This section concerns the share of Ge replaced by Si needed for the lattice parameter a of HfRhGe (P-62m) to reach 6.571 Å, within a tolerance of 0.001 Å. I ran PBE calculations in VASP at successive settings. Calculations can be carried out only at the following settings: 0, 33.3, 66.7 and 100 %.

The first run, at 33.3 %, gave 6.573 Å. With the result above the target and no direction yet known, I tried 0 % next, which gave 6.632 Å. The value moved away from the target. I therefore reversed direction and ran at 66.7 %, obtaining 6.571 Å. This lies within the tolerance around the target of 6.571 Å, so I ended the search after three runs.